**Controlling the electron affinity of WSe2 (P6_3/mmc) with the number of layers**

The question is at which number of layers the electron affinity of WSe2 (P6_3/mmc) reaches 3.866 eV, within 0.010 eV. I answered it with r2SCAN+rVV10 calculations in VASP. These runs start from structures that had already been relaxed with rVV10. Only 1, 2, 3 and 5 layers are available as settings for the runs.

A first calculation at 2 layers returns 3.790 eV. That is too low, and one run does not show which way to go, so the second run is at 5 layers. It gives 3.932 eV. With the target between the values at 2 layers and 5 layers, the next setting is 3 layers. The result there is 3.873 eV. This is close enough to 3.866 eV, and the search ends after three runs.